The question here is at which biaxial strain in the (11-20) plane the volume per atom of GaFeO3 (R32) reaches 10.074 Å³, within 0.030 Å³. Calculations with PBE in VASP 6.6.1 answer it. Since the calculations can only be done at -2.4, -1.2, 0, +1.2 and +2.4 %, the question really comes down to which of these settings gets closest.

I started at -1.2 %, which gives 10.220 Å³. The current result is too high, and stretching a crystal usually gives it more volume. Putting those two together, the next setting to try was -2.4 %. It gave 10.080 Å³. Since this is within the tolerance, the search is finished, with two runs in total.